Target: a band gap of 4.753 eV for Li5PS4Cl2 (Amm2), within 0.005 eV. The setting varied is biaxial strain in the (001) plane, and the band gap is calculated with GLLB-SC using GPAW. The crystal structures had been relaxed with r2SCAN before these calculations. Runs are available only at -1, -0.5, 0, +0.5 and +1 %.

The first run, at 0 %, gives 4.731 eV. Too low. With only one point the direction is unclear, so +1 % was tried next, giving 4.776 eV. The next setting comes from a straight line through the last two runs, which hits the target at roughly +0.49 %. Nearest available is +0.5 %, with 4.750 eV. The result meets the target (4.753 eV) within tolerance. Search complete.

All runs described above are listed below in the order they were made.

| strain (%) | band gap (eV) |
|---|---|
| 0 | 4.731 |
| 1 | 4.776 |
| 0.5 | 4.750 |